The aim is to find the strain along [0001] under uniaxial stress for which AlGaBi2 (P3m1) has a mean nearest-neighbour distance of 2.70 Å, with a tolerance of 0.01 Å. Each run is a calculation with PBEsol in VASP. Keep in mind that runs exist for -4.5, -3, -1.5 and 0 % only.

Starting at 0 %, we obtain 2.74 Å. Given that the value is too high and that stretching a crystal usually moves its atoms apart, the appropriate next setting is -1.5 %. It yields 2.73 Å. The step helped but did not reach the target, so we continue in the same direction to -3 %. The result is 2.72 Å. That moved in the right direction but fell short, so we go on to -4.5 % and get 2.70 Å. With this result the target of 2.70 Å is met, and the search ends.